We seek, among 13 crystals of space group P4/mmm, one whose volume per atom is 9.8 Å³ within 0.2 Å³, calculating the volume per atom of one candidate at a time with LDA in VASP.

Candidates and their known mean atomic mass:

| candidate | mean atomic mass (u) |
|---|---|
| ZrHfC2 | 73.4 |
| BaSrTi2O6 | 41.7 |
| Al2Ir | 82.1 |
| MnGa | 62.3 |
| HgCdTe2 | 142.1 |
| ScTa2Fe | 115.7 |
| Ti2Fe4SnC | 56.2 |
| ZnAg | 86.6 |
| Sr2ZrSnO6 | 48.1 |
| InPt5Si | 159.8 |
| Fe2Ni2Ir5Si | 121.8 |
| TiAl2BiO6 | 40.7 |
| TaInSn2O6 | 62.9 |

Trend for crystals of space group P4/mmm from earlier results: higher mean atomic mass, mostly larger volume per atom. The candidates are chosen accordingly. The first candidate is Ti2Fe4SnC. Its volume per atom: 11.2 Å³. Since the last result is too high, the next candidate has a lower mean atomic mass: BaSrTi2O6, at 41.7 u, giving 12.0 Å³. Result for BaSrTi2O6: further from the target, against expectation from mean atomic mass. The search continues nonetheless. Since the last result is too high, the next candidate has a lower mean atomic mass: TiAl2BiO6, at 40.7 u, giving 9.7 Å³. The result matches the target 9.8 Å³, so this is the crystal looked for. The search stops after three runs.